The task was to find the pressure at which the lattice parameter a of In2TeSe (R3m) reached 4.1112 Å, within 0.0100 Å. This was determined with r2SCAN+rVV10 calculations in VASP 6.6.1. Runs were possible only at 0, 2, 4 and 8 GPa.

A first calculation at 0 GPa returned 4.1736 Å.

The last result was too high. The next setting, 4 GPa, was chosen on the side indicated by the fact that pressure usually shortens the lattice parameters. It gave 4.0566 Å.

A straight-line estimate through the last two results gave roughly 2.1 GPa. Rounded to the nearest available setting, 2 GPa, this yielded 4.1103 Å.

The tolerance was met, and the search ended here.